To find the pressure at which the mean nearest-neighbour distance of LiCl (rock salt) comes to 2.48 Å within 0.01 Å, we ran PBEsol calculations in VASP. Only the settings 0, 2.5, 5 and 7.5 GPa were available for the runs.

The first run, at 0 GPa, gave 2.53 Å. Because pressure usually brings the atoms closer together and the last result was too high, the next setting followed directly: 2.5 GPa. Its run gave 2.48 Å. That result met the target of 2.48 Å, and no further runs were made.